Searching cadmium-doped crystals for a target substitution energy

This section describes a search over 12 cadmium-doped crystals. The target is a substitution energy of 1.3 eV, with a tolerance of 0.2 eV, and each substitution energy is computed with PET-OMat-S in UPET 0.3.1, one candidate at a time.

The table below gives the distance to the site's neighbours for each candidate, taken from earlier calculations.

| candidate | crystal structure | defect | mean distance to neighbours (Å) |
|---|---|---|---|
| AlAuO2 | P6_3/mmc | Cd-doped, cell of 32 atoms | 2.18 |
| MgAg | P4/mmm | Cd-doped, +1.5% biaxial strain in the (001) plane, cell of 32 atoms | 3.12 |
| GaAl3N4 | Cm | Cd-doped, cell of 32 atoms | 2.19 |
| InSb | zinc blende | Cd-doped, cell of 32 atoms | 2.84 |
| GaPt5P | P4/mmm | Cd-doped, cell of 28 atoms | 2.87 |
| NiPd5 | P-3m1 | Cd-doped, cell of 24 atoms | 2.81 |
| Mg2WB6 | P6/mmm | Cd-doped, cell of 36 atoms | 2.58 |
| La2CuAgSi2 | P-6m2 | Cd-doped, cell of 24 atoms | 2.54 |
| LuAl3 | P6_3/mmc | Cd-doped, cell of 24 atoms | 3.02 |
| Ga2InBP4 | P3m1 | Cd-doped, cell of 32 atoms | 2.50 |
| SnSbPS6 | R3 | Cd-doped, cell of 36 atoms | 2.76 |
| NaTiCu3Se4 | P-43m | Cd-doped, cell of 36 atoms | 2.65 |

In cadmium-doped crystals, as earlier results show, the substitution energy mostly decreases as the distance to the site's neighbours becomes larger. This served as our guide in the search.

First we calculate Cd-doped Mg2WB6 and obtain 2.3 eV. Too high, so we move to a larger distance to the site's neighbours. The candidate Cd-doped NiPd5 has 2.81 Å and gives -0.9 eV. The next candidate is chosen with a straight line through the last two results, which meets the target at a distance to the site's neighbours of about 2.65 Å. This is closest to Cd-doped NaTiCu3Se4 (2.65 Å), which gives 2.1 eV. A straight-line estimate through the latest two results gives a distance to the site's neighbours of about 2.69 Å. Of the candidates not yet calculated, Cd-doped SnSbPS6 lies nearest, at 2.76 Å, and yields -0.3 eV. It is worth recording how this search ended. The runs completed so far, read alongside the search rule, indicate that the crystal we are looking for should have a distance to the site's neighbours between 2.65 Å and 2.76 Å. None of the remaining candidates lies in that window, so the search closes without a result. Of the crystals computed, Cd-doped NaTiCu3Se4 came closest, with 2.1 eV.